## Search for a target formation energy in a set of crystals of space group I4mm

Which of 10 crystals of space group I4mm has a formation energy of -0.442 eV/atom, within 0.080 eV/atom? The formation energy is calculated for one candidate at a time with PBEsol in GPAW 26.7.0.

The candidates and their mean atomic mass, which is already known, are given below.

<table>
<tr><th>candidate</th><th>mean atomic mass (u)</th></tr>
<tr><td>Ba2Pd4Bi3As</td><td>140.22</td></tr>
<tr><td>Ta3NbGe4Bi2Sb2</td><td>132.31</td></tr>
<tr><td>InFeMo</td><td>88.87</td></tr>
<tr><td>CsNaNiF4</td><td>41.51</td></tr>
<tr><td>Ca4BiSbO</td><td>72.44</td></tr>
<tr><td>ZrWO5</td><td>50.72</td></tr>
<tr><td>ReW3O12</td><td>58.11</td></tr>
<tr><td>HfMoS5</td><td>62.11</td></tr>
<tr><td>CaCo2AsP</td><td>52.77</td></tr>
<tr><td>Hf2MnCo</td><td>117.71</td></tr>
</table>

Earlier results for crystals of space group I4mm show that those with a higher mean atomic mass mostly also have a higher formation energy. This relation guides the choice of the next candidate.

1. The first candidate is Ta3NbGe4Bi2Sb2, with a formation energy of -0.195 eV/atom.
2. The last value being too high, Hf2MnCo follows, with a lower mean atomic mass of 117.71 u. It returns -0.312 eV/atom.
3. Being too high, the last result points to a lower mean atomic mass. InFeMo, with 88.87 u, is calculated next and gives 0.155 eV/atom.
4. For InFeMo, the result departs from the target despite the trend, which indicates that factors other than mean atomic mass play a part. The search goes on. Since the value exceeds the target, the next candidate has a lower mean atomic mass. This is HfMoS5 (62.11 u), which yields -0.450 eV/atom.

With this result inside the tolerance, the crystal is identified and the search stops.